Our question is at what biaxial strain in the (0001) plane the density of PdPt3Se8 (R-3) reaches 9.477 g/cm³, allowing a tolerance of 0.010 g/cm³. To answer it, we run calculations with PBEsol in the unnamed plane-wave code. Only 0, +0.8, +1.6 and +2.4 % are available as settings for the runs, and any answer must be chosen from among them.

A first run at 0 % gives us 9.513 g/cm³. Because the current value is too high, we need to push it the other way. Here a basic physical fact helps: stretching a crystal usually lowers its density. Following it, we choose +1.6 % and obtain 9.390 g/cm³. The last two runs define a straight line that crosses the target at around +0.47 %. At +0.8 %, the closest setting to that, the result is 9.451 g/cm³. The search stops at this point because the target 9.477 g/cm³ falls between the results of the neighbouring settings 0 % and +0.8 %, and both lie outside the tolerance. The closer one is +0.8 %, giving 9.451 g/cm³. Interpolating along a straight line between the two results places the target at about +0.46 %.